# Matching a target mean nearest-neighbour distance within crystals that contain aluminium

Search among 13 crystals that contain aluminium for a mean nearest-neighbour distance of 2.155 Å within 0.020 Å, calculating one candidate at a time with AM05 in Quantum ESPRESSO 7.5. Mean atomic mass is known for all candidates and listed here:

```
candidate	mean atomic mass (u)
AlPt (R-3m)	111.03
Al3Ni (R-3m)	34.91
TiAlFeCo (F-43m)	47.41
AlCu3 (Pm-3n)	54.41
AlRu3 (Pm-3n)	82.55
Al2CuPt (P-3m1)	78.15
Al4BiAs3 (P3m1)	67.71
Sc3AlN4 (C2/m)	27.23
Li2AlPt (F-43m)	58.99
Al2O3 (R-3c)	20.39
Sc2AlN3 (P-3m1)	26.49
Al2GaP3 (Imm2)	36.10
AlP (zinc blende)	28.98
```

For crystals that contain aluminium, earlier results link a higher mean atomic mass mostly to a larger mean nearest-neighbour distance, which guides the next choice.

1. Run 1 is Li2AlPt, with mean nearest-neighbour distance at 2.595 Å.
2. The result is too high, so Al2O3 follows, its mean atomic mass lower at 20.39 u. Result 1.864 Å.
3. The last two results, joined by a straight line, reach the target at a mean atomic mass of approximately 35.76 u. The next candidate is therefore Al2GaP3 (36.10 u), giving 2.367 Å.
4. By a straight line through the last two points, the target lies near 29.48 u in mean atomic mass. AlP (28.98 u) is nearest and gives 2.374 Å.
5. With AlP the result moved away from the target. So mean atomic mass is not all that counts, and the search continues. To bring the result down, Sc2AlN3 was tried, having a lower mean atomic mass of 26.49 u. It gives 2.155 Å.

This is the crystal sought, found after five runs.